**Reaching a target mean nearest-neighbour distance in Zr4HfO10 (R-3m) by varying the pressure**

At which pressure does the mean nearest-neighbour distance of Zr4HfO10 (R-3m) come to 2.1615 Å, within 0.0020 Å? This is determined here by calculations with PBEsol, carried out in the unnamed code. Only the settings 0, 5, 10, 15 and 20 GPa were available for the runs.

At 5 GPa, the first calculation gives a value of 2.1749 Å. At this point the result is too high. It is known that pressure usually brings the atoms closer together. This points the search toward 10 GPa, where the value is 2.1624 Å. That value is close enough to the target of 2.1615 Å, and no further runs are needed.